Candidates among sulfur-doped crystals that contain selenium with a prescribed gap between filled and empty levels

Among 16 sulfur-doped crystals that contain selenium, one with a gap between filled and empty levels of 2.048 eV, within 0.080 eV, was searched for by calculating candidates one by one with PBEsol in GPAW 26.7.0. As a starting point, the following table gives the distance to the site's neighbours of each candidate from earlier calculations.

```
candidate,crystal structure,defect,mean distance to neighbours (Å)
GaSe,–,"S-doped, sheet, cell of 36 atoms",2.365
Cu2ZnSnSe4,I-42m,"S-doped, cell of 32 atoms",2.341
GeSnTeSe,R3m,"S-doped, cell of 28 atoms",2.521
NaInSe2,R-3m,"S-doped, cell of 28 atoms",2.810
BaGa4Se7,Pc,"S-doped, cell of 24 atoms",2.370
Ge2SnTe2Se,P3m1,"S-doped, cell of 24 atoms",2.872
Sc2Ge3Te3Se3,C2/m,"S-doped, cell of 33 atoms",2.776
ZnCd3Se4,P-43m,"S-doped, cell of 32 atoms",2.487
MgSc2Se4,I4_1/amd,"S-doped, cell of 28 atoms",2.554
ZrSiSe,P4/nmm,"S-doped, cell of 24 atoms",2.662
Na6ZnSe4,P6_3mc,"S-doped, cell of 44 atoms",2.350
Na3AsSe3,P2_13,"S-doped, cell of 28 atoms",2.271
LiSbSe2,–,"S-doped, sheet, cell of 32 atoms",2.696
K3BaSe2Cl,P4/mmm,"S-doped, cell of 28 atoms",3.083
ZnSe2,Pa-3,"S-doped, cell of 24 atoms",2.478
SrLi4Se2I2,P4/mmm,"S-doped, cell of 36 atoms",3.034
```

The choice of the next candidate was based on earlier results for sulfur-doped crystals that contain selenium, in which a larger distance to the site's neighbours mostly accompanies a smaller gap between filled and empty levels.

1. We began with S-doped GeSnTeSe, whose gap between filled and empty levels comes out as 0.303 eV.
2. Being too low, the value calls for a smaller distance to the site's neighbours. For S-doped Cu2ZnSnSe4, with 2.341 Å, the result is 0.000 eV.
3. This step, to S-doped Cu2ZnSnSe4, went against the rule of thumb, indicating that the distance to the site's neighbours alone does not decide. The search was continued. With the value below the target, we turned to S-doped Na3AsSe3, whose distance to the site's neighbours is smaller at 2.271 Å, giving 1.984 eV.

The search among crystals stopped here, with the sought crystal identified after three runs.